Calculations with r2SCAN in VASP 6.6.1, made for one candidate at a time, are used to identify which of 10 crystals of space group R-3m that contain selenium has a density of states near the Fermi level of 0.19 states/eV per atom, within 0.01 states/eV per atom. Before these calculations, all structures had been relaxed using PBE. Known values of the mean atomic mass for all candidates appear in the table below.

```
candidate,mean atomic mass (u)
Hg2TeSe,152
In2SeN,81
Zn2SeS,60
HgPSe2,97
Hg2SeS,128
CrCuSe2,68
Zn4SnSe5,78
HgSbSe2,120
Cd2TeSe,108
HgAsSe2,108
```

Previous results show a trend within crystals of space group R-3m that contain selenium: a higher mean atomic mass mostly goes with a higher density of states near the Fermi level. The search uses this to choose. The search starts with Cd2TeSe, whose density of states near the Fermi level is found to be 0.23 states/eV per atom. This is too high, so a crystal with a lower mean atomic mass comes next: HgPSe2, whose mean atomic mass is 97 u. It gives 0.47 states/eV per atom. Against expectation from the mean atomic mass, the value for HgPSe2 lies further from the target. Other factors evidently play a part, and the search continues. A lower mean atomic mass is needed after this high result, and Zn2SeS, at 60 u, is calculated next, giving 0.13 states/eV per atom. The last two results, on a straight line, point to a mean atomic mass near 67 u. Among the candidates not yet calculated, CrCuSe2 (68 u) lies nearest and gives 0.19 states/eV per atom. That crystal meets the target of 0.19 states/eV per atom, and the search stops here.